Identifying a crystal with a specified minimum direct gap among crystals of space group P3m1

We looked for a minimum direct gap of 0.96 eV, within 0.10 eV, among 12 crystals of space group P3m1. One candidate at a time was calculated with PW91 in GPAW 26.7.0. Earlier calculations provide the formation energy for every candidate. These values are given in the following table.

```
candidate  formation energy (eV/atom)
ScGaAsP                        -0.642
HfSiC2                         -0.118
ZrSiC2                         -0.098
LaLuO3                         -3.426
YScO3                          -3.526
Zn4TeSeS2                      -0.669
ZnCd2SeS2                      -0.663
Mg4TeSeS2                      -1.258
ZnSn2SeS2                      -0.442
AlGa2P3                        -0.508
YAlO3                          -3.065
GaInN2                         -0.112
```

Earlier results for crystals of space group P3m1 show that those with a higher formation energy mostly have a smaller minimum direct gap. This trend guides the choice of candidates.

We started with ZnSn2SeS2, which gave 1.70 eV. With the result above the target, we turned to ZrSiC2, whose formation energy of -0.098 eV/atom is higher. It yielded 0.81 eV. A straight line through the last two results puts the target at a formation energy of about -0.156 eV/atom. Of the remaining candidates, HfSiC2 comes nearest, at -0.118 eV/atom, and it gave 0.96 eV. It is therefore the crystal that was looked for. The search required three runs.